Runs with PBE in Elk 10.4.9 are used to find the biaxial strain in the (0001) plane that brings the minimum direct gap of WMoTe4 (P-6m2) to 0.90 eV, within 0.01 eV. The structures were relaxed beforehand with rev-vdW-DF2. Calculations are available only at -1.6, -0.8, 0, +0.8 and +1.6 %.

The search starts at −0.8 %, which gives 0.96 eV.

The value is too high. With one run the direction is unknown, so a second is made at 0 %, giving 0.90 eV. This is within the tolerance, so the search ends after two runs.